At what strain along [100] under uniaxial stress does the mean nearest-neighbour distance of Al2GaN3 (I4/mmm) reach 2.0176 Å, within 0.0009 Å? Calculations with PBEsol in VASP answer this. The choice of setting is limited to 0, +1, +2 and +3 %.

Start at 0 %. This gives 2.0268 Å.

The value from the first run is too high. That run used an extreme setting, so every remaining setting lies on one side. We try +2 % next and get 2.0179 Å.

This is within the tolerance. The search ends.